Target: a lattice parameter a of 6.2880 Å for Co4Si3Ge (R3), within 0.0020 Å. Setting varied: pressure. Method: PBE in CP2K 2026.2. For this question, the choice is limited to 0, 1.5, 3 and 4.5 GPa, since those are the only settings at which runs are possible.

Starting at 0 GPa, we obtain 6.3320 Å. At this point the result is too high. It is known that pressure usually shortens the lattice parameters. Following that, the next run uses 3 GPa, and the value there is 6.3012 Å. From a linear estimate through the last two points, the target should be reached at roughly 4.3 GPa. Running at the nearest setting, 4.5 GPa, gives 6.2867 Å. That meets the target within the tolerance, which ends the search after three runs.